### Matching a wanted band gap within a set of crystals of space group P4/mmm that contain fluorine

The task is to find, among 14 crystals of space group P4/mmm that contain fluorine, a crystal with a band gap of 4.082 eV, within 0.200 eV. We calculate the band gap for one candidate after another, with PBE in Quantum ESPRESSO.

Earlier calculations provide the mean nearest-neighbour distance of every candidate, which we collect here.

| candidate | mean nearest-neighbour distance (Å) |
|---|---|
| TiOF2 | 1.9085 |
| SbHF2 | 2.1374 |
| NaCuF2 | 2.2776 |
| LiAuF2 | 2.0489 |
| CsCaLiF4 | 2.3786 |
| GaH2F | 1.7859 |
| CaCdF4 | 2.3806 |
| Na2HF | 2.3798 |
| SrCaF4 | 2.4376 |
| CsLiCuF4 | 2.1804 |
| SrPbF4 | 2.5528 |
| Cs2BrF | 3.4546 |
| CsPbIF2 | 2.8884 |
| Rb2CaZnF6 | 2.2898 |

For crystals of space group P4/mmm that contain fluorine, earlier results suggest a simple trend: the mean nearest-neighbour distance and the band gap tend to rise together, so a larger mean nearest-neighbour distance mostly means a larger band gap. We let this trend guide the search.

Our starting candidate is SrCaF4. Its band gap turns out to be 6.805 eV.

That lies above the target, so we look for a smaller mean nearest-neighbour distance. The choice is LiAuF2, whose mean nearest-neighbour distance is 2.0489 Å, and the result is 0.000 eV.

From a linear estimate based on the last two runs, the target should lie at a mean nearest-neighbour distance near 2.2821 Å. The closest candidate left is NaCuF2, with 2.2776 Å. Its result is 0.000 eV.

We are below the target, and a crystal with a larger mean nearest-neighbour distance comes next: CaCdF4, at 2.3806 Å. Its result is 4.042 eV.

This is close enough to the target, so we have found the crystal in question.